Goal: among 9 crystals of space group P3m1 that contain bismuth, find one with a maximum atomic spin moment of 3.9 μB, within 0.1 μB. Maximum atomic spin moment is calculated one candidate at a time with PBE in VASP. For each candidate, volume per atom is already known from earlier calculations:

| candidate | volume per atom (Å³) |
|---|---|
| ScNi6Bi2 | 14.87 |
| CaFe6Bi2 | 16.78 |
| FeRhBiAs | 18.45 |
| LaTiBi2O6 | 14.78 |
| AlCo2Ag2Bi | 18.53 |
| YbMnCrBi2 | 26.73 |
| MnRhBiAs | 19.96 |
| Co7Ag2Sn2Bi | 14.59 |
| InCoAu2Bi | 22.43 |

Guide for the selection: in earlier results for crystals of space group P3m1 that contain bismuth, volumes per atom and maximum atomic spin moments mostly rise together.

CaFe6Bi2 is run first and gives 2.7 μB.

Result too low. Next candidate MnRhBiAs, volume per atom 19.96 Å³, larger than before. Result 3.7 μB.

This lies below the target. A crystal with a larger volume per atom is tried next: InCoAu2Bi, at 22.43 Å³. The result is 1.7 μB.

The result for InCoAu2Bi moved away from the target, against the rule of thumb. Volume per atom is not all that counts. Result too low. Next candidate YbMnCrBi2, volume per atom 26.73 Å³, larger than before. Result 3.9 μB.

Match found after four runs: this is the crystal that was sought.